This section looks for the biaxial strain in its plane that gives SnSb2Te4 (single layer) an ionisation energy of 5.274 eV, allowing a tolerance of 0.020 eV. The calculations were carried out with HSE06 in VASP 6.6.1. Before these calculations, the structures were relaxed using a different method, PBE. Because the available runs cover just -1.2, 0, +1.2 and +2.4 %, the question can only be answered to the resolution of these settings.

The first run, at 0 %, gives 5.101 eV.

This is too low. One result is not enough to tell which way to move, so a second run was done at +2.4 %, and it gives 5.387 eV.

A straight line through the last two runs reaches the target at about +1.5 %. The nearest available setting is +1.2 %, which gives 5.261 eV.

Since this is within the tolerance, the search stopped at this point, having taken three runs.